The aim is to find the pressure for which FePd (CsCl type) has a density of 9.637 g/cm³, with a tolerance of 0.040 g/cm³. Each run is a calculation with PET-OMat-S in UPET. Calculations are available only at the following settings: 0, 1.5, 3 and 4.5 GPa.

Starting at 0 GPa, we obtain 9.532 g/cm³. At this point the result is too low. It is known that pressure raises the density. The search therefore continues with 1.5 GPa, and the value becomes 9.621 g/cm³. The result lies within the tolerance, and no further runs are needed.